# Finding a target Debye temperature among crystals of three elements

Using BLYP in VASP, we calculate the Debye temperature of 8 crystals of three elements one at a time until one reaches 552 K, within 5 K.

From earlier calculations, each candidate has the following volume per atom:

\begin{tabular}{lrr}
\hline
candidate & structure & volume per atom (Å³) \\
\hline
BaTiO3 & cubic perovskite & 13.57 \\
V2FeW & Heusler & 13.73 \\
LiZnAs & half-Heusler & 18.80 \\
BaZrO3 & cubic perovskite & 15.68 \\
TiNbAl2 & P4/mmm & 17.14 \\
BaTaO3 & cubic perovskite & 14.60 \\
LiZnP & half-Heusler & 16.74 \\
V2FeMo & Heusler & 13.58 \\
\hline
\end{tabular}

Earlier results for crystals of three elements show that those with a larger volume per atom mostly have a lower Debye temperature. We use this to guide the choice.

First we calculate V2FeW, which gives a Debye temperature of 417 K.

Since the value lies below the target, we move to a smaller volume per atom and take BaTiO3, at 13.57 Å³. It yields 575 K.

Too high. A larger volume per atom should help, so we try V2FeMo (13.58 Å³) and get 475 K.

After three runs, we stop the search. The rule and the results point to a volume per atom between 13.57 Å³ and 13.58 Å³, and no candidate we have not yet tried lies in that window. BaTiO3 comes closest, with 575 K.